This search goes through 15 crystals that contain indium looking for an estimated Vickers hardness of 4.74 GPa (tolerance 0.30 GPa). Each candidate is calculated on its own, using PET-OMat-S in UPET. The table below gives the volume per atom of each candidate, taken from earlier calculations.

| candidate | structure | volume per atom (Å³) |
|---|---|---|
| Al3GaIn2Sb5As | Cm | 30.99 |
| Ga4InSb2As3 | Imm2 | 27.41 |
| GaIn6As6P | R3m | 28.40 |
| Al2InP3 | Cmc2_1 | 22.50 |
| AlIn5Sb3As3 | P3m1 | 31.91 |
| GaInBP3 | Imm2 | 19.01 |
| Al2GaIn3N6 | P31m | 13.46 |
| Ga4In2AsN5 | Cm | 14.84 |
| Al2GaInSb3As | Pm | 29.99 |
| Ga2InAs3 | P3m1 | 25.78 |
| AlGa4InN6 | Cm | 12.23 |
| AlIn7Sb2P6 | Pm | 27.96 |
| Ga2In2SbAs3 | Pm | 28.20 |
| GaIn2AsP2 | Cc | 25.39 |
| In3Sb2P | I-4m2 | 32.98 |

Among crystals that contain indium, a larger volume per atom mostly goes with a lower estimated Vickers hardness in earlier results. We use that to guide the choice.

Al2InP3 goes first and gives 6.20 GPa. The last result is above the target, so the search moves to a larger volume per atom. Ga2InAs3, with 25.78 Å³, gives 4.73 GPa. That settles it: this is the crystal we were looking for.